### Searching crystals that contain strontium for a given volume per atom

I ask which of 11 crystals that contain strontium has a volume per atom of 34.398 Å³, within 0.700 Å³, and calculate the volume per atom for one candidate at a time with OFR2 in VASP. Known beforehand is the mean atomic mass of each candidate. It is listed here.

| candidate | structure | mean atomic mass (u) |
|---|---|---|
| Sr2CaO3 | P-3m1 | 43.9 |
| SrO2 | Cmcm | 39.9 |
| KSrZr2O6 | P4/mmm | 40.5 |
| Sr2CaS3 | P-3m1 | 51.9 |
| Sr3CaO4 | Pm-3m | 45.9 |
| SrTiO3 | cubic perovskite | 36.7 |
| Sr2CaSe3 | P-3m1 | 75.4 |
| Sr2TaAlO6 | Fm-3m | 47.9 |
| Sr2CaTe3 | P-3m1 | 99.7 |
| KSrHf2O6 | P4/mmm | 58.0 |
| KSrNb2O6 | P4/mmm | 40.9 |

Among crystals that contain strontium, a higher mean atomic mass has mostly gone with a larger volume per atom in earlier results. I let this guide which candidate to try.

1. A first calculation, for Sr2CaSe3, gives a volume per atom of 28.302 Å³.
2. The result stays under the target, so the next candidate should have a higher mean atomic mass. For Sr2CaTe3, with 99.7 u, I get 34.561 Å³.

With this result the crystal matches the target, and I stop.